The question here is at which biaxial strain in the (100) plane the minimum direct gap of Al3Ga2As3P2 (Imm2) reaches 1.313 eV, within 0.006 eV. We answer it with revPBE calculations in GPAW. Before these calculations, the structures were relaxed with a different method, PBE. The choice is limited to -3, -2, -1 and 0 %. Runs at other settings are not possible.

The first run, at 0 %, gives 1.442 eV. Because the first run already sat at the end of the range and came out too high, every remaining setting lies on one side of it. We therefore continued with -1 % and obtained 1.438 eV. We moved in the right direction, but not far enough. The next run is at -3 %, further on, and gives 1.312 eV. That is close enough to the target of 1.313 eV, and the search stops after three runs. For reference, interpolating between runs gives about -2.98 % as the setting for exactly 1.313 eV.